## Finding the biaxial strain in the (0001) plane at which NaN3 (R-3m) reaches the wanted minimum direct gap

At which biaxial strain in the (0001) plane does the minimum direct gap of NaN3 (R-3m) come to 4.83 eV, within 0.01 eV? We answer this with r2SCAN calculations in VASP. Only the settings -1.6, -0.8, 0, +0.8 and +1.6 % are available for runs.

We start at 0 % and obtain 4.87 eV. Too high. One point gives no direction, so the second run is at −1.6 %, giving 4.80 eV.

A linear estimate from the last two runs puts the target near −0.91 %. We run at −0.8 %, the closest available setting, and get 4.84 eV. The target, 4.83 eV, is met within tolerance. Search complete.